At which biaxial strain in the (0001) plane does GaBP2 (P3m1) reach a volume per atom of 15.817 Å³, within 0.040 Å³? Runs with PBEsol in Quantum ESPRESSO answer this. Only 0, +1, +2 and +3 % are open for calculation.

Starting at +3 %: 16.371 Å³.

As stretching a crystal usually gives it more volume, a value that is too high calls for a step toward +1 %. That run gives 15.820 Å³. The target is met within tolerance after two runs. No further runs.